I wanted the biaxial strain in the (001) plane at which Hf2Sn2SeS7 (P1) has a density of 6.041 g/cm³, to within 0.005 g/cm³. To find it, I ran PBEsol in VASP. Runs are possible at 0, +0.5, +1 and +1.5 % and at no other settings.

The first run, at 0 %, gives 6.146 g/cm³. The result so far is too high. Since stretching a crystal usually lowers its density, I moved to +1 %, which gives 6.075 g/cm³. Drawing a straight line through the last two results puts the target near +1.48 %. So next is +1.5 %, giving 6.040 g/cm³. This lies within the tolerance, which ends the search after three runs.